### Adjusting pressure to set the lattice parameter c of CsPbBr2Cl (P4/mmm)

Target: lattice parameter c of CsPbBr2Cl (P4/mmm) equal to 5.59 Å, tolerance 0.01 Å. Variable: pressure. Method: PBE. Program: Quantum ESPRESSO. Runs are available only at the following settings: 0, 0.5, 1, 1.5 and 2 GPa.

The initial calculation at 0 GPa yields 5.70 Å. As pressure usually shortens the lattice parameters, a value that is too high indicates on which side to continue. The next run uses 1 GPa and yields 5.62 Å. The last two results, joined by a straight line, put the target near 1.38 GPa. The run is made at 1.5 GPa, the closest available setting, and gives 5.59 Å. This meets the target within the tolerance, which concludes the search.